The aim is to identify, among 12 crystals of space group P-4m2 that contain selenium, a crystal whose lattice parameter a is 3.65 Å to within 0.03 Å. Candidates are calculated one after another with rev-vdW-DF2 using VASP 6.6.1.

Listed below is the mean atomic mass of each candidate, which is known beforehand.

| candidate | mean atomic mass (u) |
|---|---|
| ZnHgSe2 | 106 |
| CrTl2Fe3Se4 | 94 |
| FeCoSe2 | 68 |
| FeNiSe2 | 68 |
| Zn3CrTl2Se4 | 97 |
| Cd6SeS5 | 76 |
| CrFeSe2 | 66 |
| ZnFeSe2 | 70 |
| MnFeSe2 | 67 |
| Pb2SeO | 127 |
| Hg6SeS5 | 120 |
| CrTl2Ni3Se4 | 95 |

Among crystals of space group P-4m2 that contain selenium, a higher mean atomic mass has mostly gone with a larger lattice parameter a in earlier results, and the search uses this as a guide. Calculated first, MnFeSe2 has a lattice parameter a of 3.54 Å. Too low, so the search moves to a higher mean atomic mass. ZnFeSe2, with 70 u, gives 3.97 Å. As the result exceeds the target, the next candidate should have a lower mean atomic mass. FeCoSe2, with 68 u, yields 3.64 Å. The result is close enough to 3.65 Å, so this is the crystal that was looked for. The search took three runs.